The aim of this search is the biaxial strain in the (0001) plane that brings the volume per atom of AlCo (R-3m) to 11.840 Å³ within 0.040 Å³. All runs use MACE-MPA-0 in MACE. I can only run calculations at the following settings: -2, -1, 0, +1 and +2 %.

I started at 0 %, which gives 12.195 Å³. The value so far was too high. Since stretching a crystal usually gives it more volume, I moved to -2 %, on the side this points to, and obtained 11.838 Å³. Since this is within the tolerance, no further runs were needed. The runs, interpolated, give about -1.99 % as the setting for exactly 11.840 Å³.